Task: among 14 crystals of four elements, find one with a band gap of 2.24 eV, within 0.20 eV. Each candidate is calculated separately with HSE03 in VASP. Before these calculations, the structures had been relaxed with another method, PBEsol.

Below, the known mean atomic mass of each candidate is listed:

| candidate | structure | mean atomic mass (u) |
|---|---|---|
| CsPbI2Br | P4/mmm | 134.76 |
| Mg2CrMoO8 | Amm2 | 27.05 |
| TiSi2SnO8 | P-4m2 | 29.23 |
| AlGaCu2O4 | P-3m1 | 35.97 |
| Y4MgP4O | P-43m | 51.98 |
| Cs2InAgBr6 | Fm-3m | 96.79 |
| AlGa3As2P2 | Cm | 55.99 |
| SrTi2GeO6 | P4mm | 35.20 |
| LuSc2AlO6 | P-6m2 | 38.79 |
| CaSiSnO5 | C2/c | 33.36 |
| CsRbPdCl6 | F-43m | 59.72 |
| ScAl2GaN4 | P3m1 | 28.08 |
| Cs2AgBiBr6 | P4/mmm | 106.21 |
| AlGaInAs3 | P3m1 | 72.72 |

Earlier results for crystals of four elements show that those with a higher mean atomic mass mostly have a smaller band gap, and this guides the choice.

The search begins with AlGaInAs3, whose band gap is 0.83 eV.

Since the result is too low, we pick a crystal with a lower mean atomic mass, namely LuSc2AlO6 (38.79 u), and get 5.01 eV.

The last two results, joined by a straight line, point to a mean atomic mass of about 61.27 u. Of those left, CsRbPdCl6 with 59.72 u is nearest. It yields 2.24 eV.

This crystal matches the target of 2.24 eV within the tolerance, so it is the one we were looking for.